Volume per atom of Mg3Te2Se (Imm2) as a function of biaxial strain in the (010) plane

Below, the biaxial strain in the (010) plane is varied for Mg3Te2Se (Imm2) until its volume per atom lies within 0.040 Å³ of 31.274 Å³. The calculations were done in SIESTA with LDA. Keep in mind that runs exist for 0, +0.75, +1.5 and +2.25 % only.

A first calculation at +1.5 % yields 31.023 Å³. We know that stretching a crystal usually gives it more volume. With the value too low, the next run uses +2.25 % and gives 31.279 Å³. This meets the target within the tolerance. In total the search took two runs. Interpolation between the runs places an exact 31.274 Å³ at about +2.235 %.